To settle which strain along [0001] under uniaxial stress yields a density of 11.111 g/cm³ for WSiGe (P3_212), within 0.006 g/cm³, a series of r2SCAN calculations was run in the unnamed code. Runs are available at -1.5, -0.75, 0, +0.75 and +1.5 % and at no other settings.

The search begins at +1.5 %, where the result is 11.044 g/cm³.

It is known that stretching a crystal usually lowers its density. Since the value found so far is too low, the search shifts accordingly to +0.75 %, where the result is 11.077 g/cm³.

On a linear estimate, the target lies at about -0.02 %. The nearest setting that can be used is 0 %, and it gives 11.109 g/cm³.

That falls inside the tolerance, which brings the search to a close.

The table below lists every run described above, in the order in which it was carried out.

\begin{tabular}{lr}
\hline
strain (\%) & density (g/cm³) \\
\hline
1.5 & 11.044 \\
0.75 & 11.077 \\
0 & 11.109 \\
\hline
\end{tabular}